Among 8 crystals of space group P-4m2 that contain molybdenum, I look for one with a Young's modulus of 244.1 GPa, within 3.0 GPa, calculating one candidate at a time with MACE-MPA-0 in MACE. The mean nearest-neighbour distance of each candidate is known from earlier calculations and appears in the table below.

```json
[
  {"candidate": "NbIr2Mo5", "mean nearest-neighbour distance (Å)": 2.56},
  {"candidate": "ReW6Mo", "mean nearest-neighbour distance (Å)": 2.59},
  {"candidate": "Nb2Co8CuMo", "mean nearest-neighbour distance (Å)": 2.47},
  {"candidate": "TiCo3Ru3Mo", "mean nearest-neighbour distance (Å)": 2.62},
  {"candidate": "TaNb2Co8Mo", "mean nearest-neighbour distance (Å)": 2.49},
  {"candidate": "Nb3Co8Mo", "mean nearest-neighbour distance (Å)": 2.49},
  {"candidate": "TiIr2Mo5", "mean nearest-neighbour distance (Å)": 2.54},
  {"candidate": "TiCo3Pt3Mo", "mean nearest-neighbour distance (Å)": 2.64}
]
```

Among crystals of space group P-4m2 that contain molybdenum, a larger mean nearest-neighbour distance mostly goes with a higher Young's modulus, according to earlier results. That guides which candidate I try.

For NbIr2Mo5, the first candidate, the Young's modulus comes out at 218.8 GPa. The value is too low. Next is ReW6Mo, with a larger mean nearest-neighbour distance of 2.59 Å, and it gives 245.4 GPa. ReW6Mo meets the target with 245.4 GPa, after two runs.